## Screening films that contain nitrogen for a chosen ionisation energy

We have 10 films that contain nitrogen, and we want the one whose ionisation energy comes to 5.0 eV, give or take 0.1 eV. Each candidate gets its own PBEsol calculation in Quantum ESPRESSO.

Each candidate's mean nearest-neighbour distance is already known from earlier calculations, and the table collects them:

```
candidate       crystal structure                     film  mean nearest-neighbour distance (Å)
SiGeN2O(010)                   Cc                   11.3 Å                                1.689
ScIn3N4(10-10)                  –  12 Å, Sc at the surface                                2.079
GaPN2O(010)                    Cm                   13.2 Å                                1.642
GaAl3N4(11-20)               P3m1                    7.8 Å                                1.851
Sc3AlN4(11-20)               R-3m                    6.2 Å                                2.000
BaCSNCl(010)               P2_1/m                   11.4 Å                                1.961
Zn2NCl(010)                Pna2_1                    3.6 Å                                1.929
ScInN2(010)                  Pmmn                    6.9 Å                                2.234
Sc2InN3(001)                 Immm                   14.4 Å                                2.170
InAlN2(110)                 I-42d                    8.3 Å                                1.917
```

We can use a trend from earlier results: among films that contain nitrogen, when the mean nearest-neighbour distance goes up, the ionisation energy mostly goes down. So when the ionisation energy should be lower, we pick a candidate whose mean nearest-neighbour distance is larger. First up is BaCSNCl(010), with an ionisation energy of 5.6 eV. The result exceeds the target, so a larger mean nearest-neighbour distance is needed. ScIn3N4(10-10) has 2.079 Å and gives 3.6 eV. The linear estimate from the last two results is a mean nearest-neighbour distance of about 1.996 Å. We take Sc3AlN4(11-20) (2.000 Å), the closest one left, and get 3.7 eV. Here is where the search stops. The rule that guided us, together with everything computed so far, puts the mean nearest-neighbour distance we need somewhere between 1.961 Å and 2.000 Å, and none of the remaining candidates lies in that range. The nearest result came from BaCSNCl(010), with 5.6 eV, compared with the target of 5.0 eV.